**Finding the pressure that gives WSi2 (I4/mmm) a target lattice parameter c**

We want to find the pressure at which WSi2 (I4/mmm) has a lattice parameter c of 7.8613 Å, to within 0.0040 Å, using rVV10 in VASP. Runs are only possible at the following settings: 0, 2, 4 and 6 GPa.

At 6 GPa, the first calculation yields 7.8491 Å. Our current value is too low. Physics points the way here: pressure usually shortens the lattice parameters. Following that, we moved to 4 GPa and obtained 7.8685 Å. No available setting gives a result within the tolerance. The target, 7.8613 Å, falls between what 4 GPa and 6 GPa produce, and these two are neighbours in the range. Of them, 4 GPa comes closest at 7.8685 Å. Interpolating linearly between the two results puts the target at roughly 4.7 GPa.